Which of 10 crystals that contain tin has an effective electron mass of 0.315 mₑ, within 0.010 mₑ? The effective electron mass is calculated for one candidate at a time, with PBE in CP2K. Before these calculations, the geometries were relaxed with PBEsol. Known minimum direct gaps from earlier calculations, listed by candidate:

\begin{tabular}{lrr}
\hline
candidate & structure & minimum direct gap (eV) \\
\hline
Ge3Sn3N8 & P-6 & 0.9 \\
ZrSn2PbO6 & Fm-3m & 1.7 \\
Hf3SnO8 & P3m1 & 4.0 \\
Ta2Sn2Pb4O13 & Imm2 & 1.9 \\
ZnCd3Sn2O8 & Pm & 0.6 \\
SiGe2SnO8 & Cmmm & 1.8 \\
SiGeSn2O8 & C2 & 2.8 \\
Si3SnO8 & Immm & 3.4 \\
Sn3TeSe3S2 & R3 & 0.6 \\
BaSn2PbO6 & Amm2 & 1.7 \\
\hline
\end{tabular}

The search relies on earlier results for crystals that contain tin. In these, the effective electron mass is mostly larger where the minimum direct gap is larger. ZrSn2PbO6 is calculated first. It gives 0.253 mₑ. The result is below the target. Ta2Sn2Pb4O13 has a larger minimum direct gap (1.9 eV) and is tried next. It gives 0.318 mₑ. This is the crystal that was looked for. The search ends here.